**Searching crystals that contain germanium for a target mean nearest-neighbour distance**

We search 11 crystals that contain germanium for a mean nearest-neighbour distance of 2.995 Å, within 0.040 Å, calculating one candidate at a time with PET-MAD-S 1.6 in UPET 0.3.1. The candidates and their known mean atomic masses are as follows.

| candidate | structure | mean atomic mass (u) |
|---|---|---|
| Si6Ge5C | P3m1 | 45.3 |
| CdGeAsN | P3m1 | 68.5 |
| Ge7SnPb4 | P3m1 | 121.3 |
| K2Au2GeSe4 | Fddd | 95.6 |
| RbGeCl3 | P2_1/m | 52.9 |
| CsGeI2Br | Pmmm | 107.8 |
| Si12Ge3C | R3 | 35.4 |
| Ge2BiSb3Te8 | C222 | 124.3 |
| Si5GePbC5 | Cm | 40.0 |
| Ge2Sb2S5 | Cm | 61.0 |
| Si4GeC3 | P3m1 | 27.6 |

Within crystals that contain germanium, earlier results link a higher mean atomic mass to a larger mean nearest-neighbour distance in most cases. This points the search to the next candidate.

The first candidate is RbGeCl3, with a mean nearest-neighbour distance of 2.538 Å.

Since the value falls short of the target, K2Au2GeSe4 follows, with a higher mean atomic mass of 95.6 u. It yields 2.635 Å.

To raise the result, we choose Ge2BiSb3Te8, whose mean atomic mass of 124.3 u is higher. The calculation gives 2.999 Å.

Its value matches the target of 2.995 Å within the tolerance, so this is the crystal the search looked for.